**The effective electron mass of crystals that contain titanium and the choice of a candidate**

This search covers 8 crystals that contain titanium. The target is an effective electron mass of 0.95 mₑ, within 0.02 mₑ, calculated with PBEsol in CP2K for one candidate at a time. The structures used were those relaxed previously with PBE, a separate method.

The band gap of every candidate is known from previous calculations and is tabulated as follows.

| candidate | band gap (eV) |
|---|---|
| TiO2 (P3_221) | 3.292 |
| ZrTiPb2O6 (P4/mmm) | 2.135 |
| Sr2HfTiO6 (P4/mcc) | 2.531 |
| Sr3HfTi2O9 (P4/mmm) | 1.675 |
| ZrHfTiGeO8 (I-4) | 3.166 |
| Ba2CaTi3O9 (Amm2) | 2.211 |
| TiSi2SnO8 (Pm) | 1.450 |
| PbTiO3 (I4/m) | 2.359 |

Previous calculations on crystals that contain titanium show a tendency for the effective electron mass to be larger when the band gap is larger, and this informs the selection. The first candidate is ZrHfTiGeO8, whose effective electron mass comes out as 2.28 mₑ. Since the result is too high, TiSi2SnO8 is chosen next for its smaller band gap of 1.450 eV. The result is 0.94 mₑ. This matches the target of 0.95 mₑ within the tolerance, so the search is complete.